Target: a mean nearest-neighbour distance of 1.399 Å for ZnCN2 (I-42d), within 0.001 Å. Setting: thickness of a film with (110) faces. Method: HSE06 in the unnamed plane-wave code. Runs can be done only at 6.2, 9.3, 12.4 and 15.5 Å, and at no other settings.

First up is 9.3 Å, giving 1.394 Å.

The value is too low so far. One run is not enough to tell which direction helps, so we try 15.5 Å next, which gives 1.402 Å.

The results at 9.3 Å and 15.5 Å bracket the target. A run at 12.4 Å, between them, gives 1.399 Å.

Close enough to 1.399 Å, so no further runs are needed.

The table below lists every run described above, in the order in which it was made.

\begin{tabular}{lr}
\hline
thickness (Å) & mean nearest-neighbour distance (Å) \\
\hline
9.3 & 1.394 \\
15.5 & 1.402 \\
12.4 & 1.399 \\
\hline
\end{tabular}